The question here is at which pressure the mean nearest-neighbour distance of ZnAu2GeS4 (I-42m) reaches 2.314 Å, within 0.002 Å. We answer it with PBEsol calculations in VASP. The available settings are 0, 1.5, 3, 4.5 and 6 GPa, and no others can be run.

At 0 GPa, the first calculation gives 2.326 Å. Given that pressure usually brings the atoms closer together, and with the last value too high, the search moves on to 3 GPa. That run gives 2.301 Å. A linear estimate based on the last two runs lands at about 1.4 GPa. The run at the nearest setting, 1.5 GPa, gives 2.313 Å. This falls inside the tolerance, so the search is finished.

Every run from the steps above, in order:

```
pressure (GPa)  mean nearest-neighbour distance (Å)
0                                             2.326
3                                             2.301
1.5                                           2.313
```